We determine the biaxial strain in the (001) plane at which the in-plane stress of ZnCd2SnO4 (Pm) reaches 1.167 GPa to within 0.200 GPa, using PBE+D3(BJ) calculations in VASP 6.6.1. No settings other than -2.4, -1.2, +1.2 and +2.4 % were included in the calculations.

At -1.2 %, the first run returns -1.230 GPa. The present value is too low. Because more stretching needs more tensile stress, the appropriate next setting is +2.4 %, and this yields 2.480 GPa. A linear estimate from the two latest runs gives approximately +1.1 %. Running at the nearest available setting, +1.2 %, yields 1.305 GPa. As this matches 1.167 GPa within the tolerance, the procedure is complete after three runs.